The question is: what biaxial strain in the (001) plane brings the minimum direct gap of Ba2TiSnO6 (P4/mmm) to 2.634 eV, to within 0.010 eV? The calculations use optB88-vdW in VASP 6.6.1. The available settings are 0, +0.8, +1.6 and +2.4 %. Values between them cannot be run.

At 0 %, the first run gives 2.734 eV.

The result of the first run, made at the edge of the range of settings, was above the target. This leaves settings on one side only. Of these, +1.6 % is run next, with the result 2.545 eV.

The linear estimate from the last two runs is about +0.85 %. At +0.8 %, the nearest available setting, the result is 2.640 eV.

The result meets the target of 2.634 eV within the tolerance. The search stops here.